Target: a Young's modulus of 62.2 GPa, within 7.0 GPa, among 9 crystals of space group Cm that contain nitrogen. Calculations run one candidate at a time, with MACE-MPA-0 in MACE 0.3.16.

Known formation energy of the candidates, taken from earlier calculations:

| candidate | formation energy (eV/atom) |
|---|---|
| Ga5AsP2N2 | -0.25 |
| AlGaIn4N6 | -0.30 |
| ZrTa3Nb2N3 | -0.95 |
| Al5AsP2N2 | -0.75 |
| Zr3NbWMoN6 | -0.95 |
| B5AsP2N2 | -0.19 |
| Sc3GaIn2N6 | -0.90 |
| AlGa7As5N3 | -0.24 |
| Ga3BAs3N | -0.06 |

The choice follows earlier results for crystals of space group Cm that contain nitrogen: those with a higher formation energy mostly have a lower Young's modulus.

1. A first calculation for Zr3NbWMoN6 gives 280.0 GPa.
2. That is too high, so the next candidate should have a higher formation energy: B5AsP2N2, with -0.19 eV/atom, which gives 270.1 GPa.
3. Since the value is too high, Ga3BAs3N is tried next for its higher formation energy of -0.06 eV/atom. It gives 63.3 GPa.

Close enough to 62.2 GPa, so this crystal is the one looked for.